Matching a wanted work function within films with (11-20) faces that contain copper

I searched 10 films with (11-20) faces that contain copper for a work function of 4.40 eV, with a tolerance of 0.02 eV, calculating one candidate at a time with PBE in VASP. Earlier calculations give the mean nearest-neighbour distance of each candidate, listed in the table below.

| candidate | crystal structure | film | mean nearest-neighbour distance (Å) |
|---|---|---|---|
| Cu(11-20) | hcp | 5.1 Å | 2.4796 |
| Al3NiCu(11-20) | P3m1 | 6.2 Å | 2.4356 |
| Cu2Pt(11-20) | P-3m1 | 5.4 Å | 2.5081 |
| Ni2Cu(11-20) | CdI2 type | 5.0 Å | 2.4256 |
| NiCu(11-20) | R-3m | 7.5 Å | 2.4318 |
| Ti2AlCu3(11-20) | – | 8 Å, Al at the surface | 2.4929 |
| CuAuSnBi(11-20) | P3m1 | 4.4 Å | 2.6207 |
| AlCu(11-20) | R-3m | 5.6 Å | 2.4988 |
| TiCu(11-20) | WC type | 4.1 Å | 2.5987 |
| Al2CuAg(11-20) | R3m | 5.8 Å | 2.5636 |

Among films with (11-20) faces that contain copper, a larger mean nearest-neighbour distance has mostly gone with a smaller work function in earlier results. I relied on that when picking candidates.

1. First I calculated AlCu(11-20) and got 4.01 eV.
2. That is too low. The next candidate has a smaller mean nearest-neighbour distance. It is Ni2Cu(11-20), at 2.4256 Å, and it gives 4.40 eV.

This is the one, and the search ends here.